The question addressed is which of 10 films with (010) faces has an ionisation energy of 5.714 eV, within 0.050 eV. The ionisation energy is calculated one candidate at a time with PBE in the unnamed code. For each candidate, the band gap has been determined in earlier calculations. These values are collected in the table below.

```
candidate         crystal structure    film  band gap (eV)
MgCd3O4(010)                     Cm   5.3 Å          1.222
ZnBe3TeSe2S(010)                 Cm  15.2 Å          1.701
AlGaIn2Sb4(010)                  Cm   9.1 Å          0.758
LiLa2RuO6(010)               P2_1/c  11.6 Å          0.469
TiO2(010)                      Pbca   9.3 Å          2.677
K2Au2GeSe4(010)                Fddd   7.0 Å          1.812
Zn2Cd3S5(010)                    Cm   8.1 Å          1.876
Ca2PbO4(010)                   Pbam  14.9 Å          1.542
In3Sb2As(010)                  Imm2   6.9 Å          0.433
ZnCd3Se2S2(010)                  Cm   8.4 Å          1.587
```

For films with (010) faces, it is known from earlier results that a larger band gap mostly goes with a higher ionisation energy. Candidates are chosen with this in mind.

A first calculation was made for In3Sb2As(010), giving 4.750 eV. Since the result was too low, MgCd3O4(010) was chosen next for its larger band gap of 1.222 eV. A value of 5.699 eV was obtained. With this result, the crystal sought is identified, and the search is stopped.